### Target volume per atom for BiSBr (Pnma): search over strain along [010] under uniaxial stress

The aim is to find the strain along [010] under uniaxial stress at which the volume per atom of BiSBr (Pnma) reaches 27.45 Å³, within 0.01 Å³. This is determined by calculations with r2SCAN+rVV10 in VASP 6.6.1. Calculations are available only at the following settings: 0, +1.2, +2.4 and +3.6 %.

The search starts at 0 %, with a result of 27.37 Å³. It is known that stretching a crystal usually gives it more volume. As the value was too low, the search moved to +1.2 %, and the result was 27.45 Å³. The deviation from the target is within the tolerance. The search therefore ends.